Which of 17 crystals of four elements has a band gap of 1.985 eV, to within 0.100 eV? We calculate the band gap one candidate at a time with PBE+D3(BJ) in GPAW 26.7.0. Before these calculations, all structures had been relaxed with PBE.

The mean atomic mass is already known for every candidate and is listed below.

| candidate | mean atomic mass (u) |
|---|---|
| MgZnCdSe3 (P3m1) | 73.17 |
| MgZn6CdO8 (Imm2) | 41.06 |
| AlBSbP (Pmm2) | 47.63 |
| KBiP2Se6 (P2_1) | 78.39 |
| CsBiP2Se6 (P2_1) | 87.77 |
| Ga3BiSbP (Imm2) | 95.15 |
| Mg6ZnCdO8 (C2/m) | 28.23 |
| AlGa2AsP2 (P3m1) | 50.55 |
| Al2Ga3InN6 (P3m1) | 38.50 |
| Ag6BrClO2 (P4/mmm) | 79.46 |
| GaIn3As2N2 (Cmm2) | 74.01 |
| Ga2Cd3GeO8 (Cm) | 48.38 |
| ZnGeAsP (I2_12_12_1) | 60.98 |
| In2SiGeO7 (Cm) | 40.21 |
| LaLuAl2O6 (I-42m) | 46.38 |
| Na6BrClO2 (P4/mmm) | 28.53 |
| GaInAsN (Pm) | 68.37 |

Among crystals of four elements, a higher mean atomic mass has in earlier results mostly gone with a smaller band gap, and we use this to pick the next candidate. The first candidate is Ga3BiSbP, and its band gap comes out as 0.000 eV. This is too low, so we go to a crystal with a lower mean atomic mass: ZnGeAsP, whose mean atomic mass is 60.98 u. It gives 0.566 eV. Too low, so we pick a lower mean atomic mass. For Al2Ga3InN6, with 38.50 u, we get 1.068 eV. We need a higher value, so we choose Mg6ZnCdO8 with its lower mean atomic mass of 28.23 u. It gives 2.592 eV. From the last two results, a linear estimate suggests a mean atomic mass of about 32.32 u. We take Na6BrClO2, the nearest remaining crystal at 28.53 u, and get 1.972 eV. This is the crystal we were after, which ends the search after five runs.